# A search among crystals of space group P3m1 for a given maximum zone-centre phonon frequency without LO shift: progress report

This search covers 13 crystals of space group P3m1. The aim is a maximum zone-centre phonon frequency without LO shift of 877.37 cm⁻¹, with a tolerance of 30.00 cm⁻¹, and the maximum zone-centre phonon frequency without LO shift is computed with PBE in VASP for one candidate at a time. Below is the mean atomic mass of each candidate, which is available before any of the new calculations.

```
candidate   mean atomic mass (u)
Ca2CdHgS4                     65
AlWCN                         59
GaIn2Sb2P                     96
Mg3Se2S                       44
MgSnTeSe                      87
ZrSi5C6                       25
LiAlS2                        25
Al3GaPN3                      28
LuY2Ni3Sb3                    99
ZrCdSbN                       85
ZnBeO2                        27
HfSi5C6                       33
TiAlCo                        45
```

For crystals of space group P3m1, previous results suggest that the mean atomic mass and the maximum zone-centre phonon frequency without LO shift tend to move in opposite directions: a higher mean atomic mass mostly means a lower maximum zone-centre phonon frequency without LO shift. The search makes use of this.

For the first candidate, LuY2Ni3Sb3, the result is 205.78 cm⁻¹. That is too low, so the next candidate should have a lower mean atomic mass. We chose ZnBeO2, whose mean atomic mass is 27 u, and it gives 820.87 cm⁻¹. Too low. We therefore moved to a lower mean atomic mass and took ZrSi5C6, with 25 u. It yields 881.95 cm⁻¹. The target is reached by ZrSi5C6, at 881.95 cm⁻¹. In total the search took three runs.